Which of these 11 indium-doped crystals comes to a substitution energy of 1.1 eV, within 0.1 eV? Each is calculated in turn with PET-OMat-S using UPET 0.3.1.

Earlier calculations give the distance to the site's neighbours of each candidate:

| candidate | crystal structure | defect | mean distance to neighbours (Å) |
|---|---|---|---|
| GaAlP2 | R3m | In-doped, cell of 28 atoms | 2.5818 |
| SiS2 | – | In-doped, sheet, cell of 24 atoms | 2.4889 |
| Si3Ge3N8 | P-6 | In-doped, cell of 28 atoms | 2.0526 |
| Cd2TeSe | P-4m2 | In-doped, cell of 32 atoms | 2.7697 |
| Zn7TeSe2S4 | R3m | In-doped, cell of 42 atoms | 2.6273 |
| CdBr2 | – | In-doped, sheet, cell of 36 atoms | 2.7592 |
| AgSnSe2 | R-3m | In-doped, cell of 28 atoms | 2.8465 |
| SiGe | P-6m2 | In-doped, cell of 36 atoms | 2.5771 |
| Zn2HgS3 | P6_3mc | In-doped, cell of 36 atoms | 2.4965 |
| LaNbSi2O8 | I-4m2 | In-doped, cell of 36 atoms | 2.0141 |
| VMn2Al | Heusler | In-doped, cell of 32 atoms | 2.5966 |

Earlier results for indium-doped crystals show that those with a larger distance to the site's neighbours mostly have a lower substitution energy. This guides the choice among the candidates.

Starting with In-doped LaNbSi2O8, we obtain a substitution energy of 6.4 eV.

To lower the result, we choose In-doped CdBr2, whose distance to the site's neighbours of 2.7592 Å is larger. The calculation gives 0.7 eV.

To raise the result, we choose In-doped Zn7TeSe2S4, whose distance to the site's neighbours of 2.6273 Å is smaller. The calculation gives 1.1 eV.

In-doped Zn7TeSe2S4 reaches 1.1 eV, which meets the target of 1.1 eV. This took three runs in total.